## Target minimum direct gap among crystals of space group P-4

We want to find, among 11 crystals of space group P-4, one with a minimum direct gap of 1.4 eV, give or take 0.2 eV. Candidates are calculated one after another with PBEsol in Quantum ESPRESSO 7.5. The mean atomic mass of all candidates is already available, as shown in the following table.

```
candidate   mean atomic mass (u)
Na6AsPSe8                  54.73
In2CuAgCl8                 57.05
Sc3In5N8                   51.31
ScGaAs2O8                  32.71
ScGaN2O8                   22.56
Ta3VS10                    65.31
Ta3VO10                    53.84
Sc2CuAgCl8                 45.41
ScGaP2O8                   25.38
Si3GeO8                    23.74
Y2CuAgCl8                  52.74
```

Earlier results for crystals of space group P-4 show that those with a higher mean atomic mass mostly have a smaller minimum direct gap, which guides the choice.

A first calculation, for ScGaN2O8, yields a minimum direct gap of 3.9 eV. Too high, then, so we look for a higher mean atomic mass and pick Sc2CuAgCl8 (45.41 u). The result is 2.3 eV. The last two results, taken on a straight line, reach the target at a mean atomic mass of approximately 58.26 u. The candidate closest to this value is In2CuAgCl8 (57.05 u), for which the result is 1.3 eV. This is the crystal in question, found after three runs.